The aim of this numerical experiment is to find, among 8 crystals of space group C2/m, one whose minimum direct gap is 1.53 eV within 0.10 eV. The minimum direct gap is calculated with TPSS in VASP 6.6.1, one candidate at a time. Before these calculations, the crystal structures had been relaxed with PBE+D3(BJ).

The candidates are listed below together with their mean atomic mass, which is known beforehand.

| candidate | mean atomic mass (u) |
|---|---|
| CdPTe3 | 105 |
| InSbS3 | 67 |
| ZrHf2S6 | 71 |
| AlCl3 | 33 |
| SnSeS | 77 |
| BiSbS3 | 85 |
| Mg2SnBr6 | 72 |
| WSeS | 98 |

Among crystals of space group C2/m, a higher mean atomic mass has in earlier results mostly gone together with a smaller minimum direct gap. The search uses this to decide which candidate to try.

For ZrHf2S6, with which the search opens, the result is 0.99 eV. Since the result lies below the target, we turn to a crystal with a lower mean atomic mass, namely InSbS3 at 67 u. It gives 1.33 eV. This is too low, so the next candidate should have a lower mean atomic mass. We choose AlCl3, whose mean atomic mass is 33 u, and obtain 5.52 eV. With the target set at 1.53 eV, the computed values and the rule behind the search indicate that the crystal sought should have a mean atomic mass somewhere between 33 u and 67 u. None of the untried candidates lies in that range, so the search ends after three runs. The result that came nearest was 1.33 eV, obtained for InSbS3.